**Mean nearest-neighbour distance of Ga2AsP (P-4m2) as a function of biaxial strain in the (001) plane**

We want the biaxial strain in the (001) plane that brings the mean nearest-neighbour distance of Ga2AsP (P-4m2) to 2.406 Å. A deviation of up to 0.002 Å is accepted. The runs use PBEsol, in VASP 6.6.1. Bear in mind that the runs are limited to -2, -1, 0, +1 and +2 %.

The first run is at 0 %. It gives 2.388 Å. So far the value is too low. Since stretching a crystal usually moves its atoms apart, the search moves to +1 %. The result is 2.397 Å. Fit a straight line to the last two points. It meets the target at about +2.0 %. So the next run is at +2 %, the nearest setting, and gives 2.406 Å. The result falls within the tolerance. No further runs are needed.